Problem: find the isotropic strain for which the pressure of MoSi2 (I4/mmm) equals 20.1 GPa within a tolerance of 2.0 GPa. Calculations use LDA in the unnamed plane-wave code. Consider only -3, -2.5, -2, -1.5, -1, -0.5, +0.5, +1, +1.5, +2, +2.5 and +3 %, since runs at any other setting are not possible here.

We begin at -2 % and obtain 15.7 GPa. The current result is too low. It is known that compressing the lattice raises the pressure. The search therefore moves to -3 %, which gives 25.3 GPa. The line through the two most recent results meets the target at roughly -2.46 %. Rounded to an available setting, this is -2.5 %, giving 20.3 GPa. Since this agrees with the target 20.1 GPa within the tolerance, the search stops here.